To find which of 11 crystals that contain tantalum reaches a density of states near the Fermi level of 0.281 states/eV per atom to within 0.020 states/eV per atom, candidates were calculated in turn using r2SCAN as implemented in VASP. The underlying structures are those obtained from an earlier relaxation with PBEsol.

The candidates are listed below together with their known mean atomic masses.

| candidate | mean atomic mass (u) |
|---|---|
| TaW2C3 (P-6m2) | 97.44 |
| TaRuSn2O6 (Fm-3m) | 61.54 |
| Ta4Cr2N3 (C2/m) | 96.65 |
| TaW4C5 (P-6m2) | 97.64 |
| TiTa2W2C5 (I4/mmm) | 83.75 |
| TaNbMo4 (F-43m) | 109.61 |
| Ta3Ru3P2 (Pm) | 113.50 |
| TaNbMoP3 (P3m1) | 77.12 |
| TaSi (Cmmm) | 104.52 |
| TaW (P2_1/m) | 182.39 |
| Ta3NbC4 (I4/mmm) | 85.47 |

In earlier results for crystals that contain tantalum, the mean atomic mass and the density of states near the Fermi level mostly rise together, and this relation guided which candidate came next.

The first candidate is TaNbMoP3, whose density of states near the Fermi level comes out as 0.365 states/eV per atom. This is too high, so a crystal with a lower mean atomic mass is taken next: TaRuSn2O6, with a mean atomic mass of 61.54 u. It gives 0.279 states/eV per atom. Its result meets the target of 0.281 states/eV per atom within the tolerance, which identifies it as the crystal sought.